Finding the pressure that gives Lu2Ge2O5 (P-3m1) a chosen volume per atom

Here we search for the pressure that brings the volume per atom of Lu2Ge2O5 (P-3m1) to 13.70 Å³, to within 0.08 Å³. Each trial is a calculation with PBEsol in the unnamed plane-wave code. Only 0, 1.5, 3, 4.5 and 6 GPa are available as settings for the runs, and any answer must be chosen from among them.

The first run is made at 3 GPa and gives a value of 13.42 Å³. Because the current value is too low, we need to push it the other way. Here a basic physical fact helps: pressure lowers the volume per atom. Following it, we choose 1.5 GPa and obtain 13.73 Å³.

This is close enough to 13.70 Å³ to count as a match, so no further runs are needed. In total we made two runs. Interpolating between the calculated points, we estimate that the value would be exactly 13.70 Å³ at roughly 1.65 GPa.